### Setting biaxial strain in the (001) plane to obtain a target birefringence for RbBr (rock salt)

The question was which biaxial strain in the (001) plane gave RbBr (rock salt) a birefringence of -0.004, within 0.001. It was answered with calculations using PBEsol in VASP. Only the settings -1, 0, +1 and +2 % were available for the runs.

The search began at 0 %, which gave 0.000. As the value exceeded the target and one run could not show the direction, a second run was made at +1 %. It returned 0.004.

From the last two runs, a linear estimate placed the target near -1.0 %. The nearest available setting, -1 %, gave -0.004. This value was accepted as within the tolerance, which ended the search.